Searching crystals that contain gallium for a given formation energy

Among 13 crystals that contain gallium, which one has a formation energy of −1.440 eV/atom to within 0.040 eV/atom? I find out by calculating candidates one by one with PET-MAD-S 1.6+D3(BJ), in UPET 0.3.1. I list the mean nearest-neighbour distance of each candidate as found in earlier calculations.

| candidate | structure | mean nearest-neighbour distance (Å) |
|---|---|---|
| Al5Ga3N8 | Cm | 1.8925 |
| Ga2In2TeSeS2 | P31m | 2.5306 |
| Al2Ga2InAs5 | Cm | 2.4573 |
| GaAlN2 | P4/mmm | 2.0568 |
| YAlGaN3 | Cm | 1.9592 |
| GaAl3N4 | P6_3mc | 1.8897 |
| AlGa3TlN5 | R3m | 1.9446 |
| Ga12Te9SeS2 | P31m | 2.5130 |
| Ga3SbAsP | Cm | 2.4178 |
| Al3GaB2N6 | P1 | 1.6897 |
| Ga4Te3Se | P-6m2 | 2.5225 |
| TaGaAs2Br2 | Pm | 2.5623 |
| Al2Ga3InSb6 | Cm | 2.6587 |

For crystals that contain gallium, earlier results show that a higher formation energy mostly comes with a larger mean nearest-neighbour distance. This guides my choice among the candidates.

I start with TaGaAs2Br2 and obtain −0.497 eV/atom. Too high. I therefore pick GaAl3N4, whose mean nearest-neighbour distance is smaller at 1.8897 Å, and obtain −1.449 eV/atom. So this is the crystal the search was meant to find.